**Search over share of In replaced by Ga for a target lattice parameter c in In5Sb2As3 (Cm)**

The question for this part of the work was at what share of In replaced by Ga the lattice parameter c of In5Sb2As3 (Cm) comes to 11.005 Å, within 0.040 Å. We answered it with PBE calculations in VASP 6.6.1. The calculations could only be carried out at 0, 20, 60, 80 and 100 %, so the answer has to be read from these settings.

Our starting point was 20 %, where the calculation gave 10.891 Å.

Since the value was below the target and one run alone gave no indication of direction, we tried 60 % next and obtained 10.577 Å.

A straight line through the last two runs reaches the target at about 5 %. The nearest available setting is 0 %, and the run there gave 11.031 Å.

Since this is within the tolerance, the search was complete.